Among 11 films that contain germanium, one is to be found whose ionisation energy equals 5.021 eV within a tolerance of 0.090 eV. The candidates are calculated one after another, with LDA in SIESTA. Earlier calculations give the band gap of the candidates, which is tabulated below.

```
candidate        crystal structure                     film  band gap (eV)
GeSn2C(11-20)                 P3m1                    7.9 Å           0.35
Si3Ge(110)                    Pmma          4.1 Å, H-capped           2.61
GeTe(11-20)                    R3m                   12.7 Å           0.65
GeO2(0001)                  P3_121                   11.2 Å           2.79
MgGeAs2(110)                 I-42d                    6.3 Å           0.42
Ge2PbTe3(11-20)                  –  13 Å, Pb at the surface           0.45
MgGeO3(001)                   Pnma                    9.9 Å           1.81
Ge2TeS(11-20)                  R3m                    4.0 Å           0.88
GeSn(100)                     Pmna          4.3 Å, H-capped           1.52
VGe2Sb(11-20)                  R3m                    3.6 Å           0.29
GeSnSe2(110)                Cmc2_1                   12.5 Å           0.65
```

The selection is guided by earlier results for films that contain germanium, in which a larger band gap mostly accompanies a higher ionisation energy. The first candidate is GeSn2C(11-20), and its ionisation energy is found to be 4.636 eV. Since the result falls short of the target, the next candidate should have a larger band gap. GeTe(11-20) is chosen (0.65 eV), and 4.883 eV is obtained. A straight line through the last two results puts the target at a band gap of about 0.82 eV. Of the remaining candidates, Ge2TeS(11-20) comes nearest (0.88 eV), and it gives 4.978 eV. This crystal meets the target within the tolerance, and no further candidates are examined after three runs.